This section determines the strain along [010] under uniaxial stress for which the density of Li3FeN2 (Ibam) is 3.155 g/cm³ within 0.006 g/cm³. All runs use PET-OMat-S in UPET. Runs are available at -2.4, -1.2, 0, +1.2 and +2.4 % and at no intermediate or further settings.

Starting at 0 %, the calculated value is 3.198 g/cm³. The result so far is too high. Since stretching a crystal usually lowers its density, the next run used +2.4 %, which gave 3.138 g/cm³. A linear estimate based on the last two runs gives +1.7 %. This is rounded to the nearest available setting, +1.2 %, which gives 3.168 g/cm³. The search ends without a setting that fits. Between +1.2 % and +2.4 %, two neighbouring settings, the result passes 3.155 g/cm³, yet neither is close enough. The best is +1.2 % at 3.168 g/cm³. Interpolating linearly gives about +1.7 % for the target.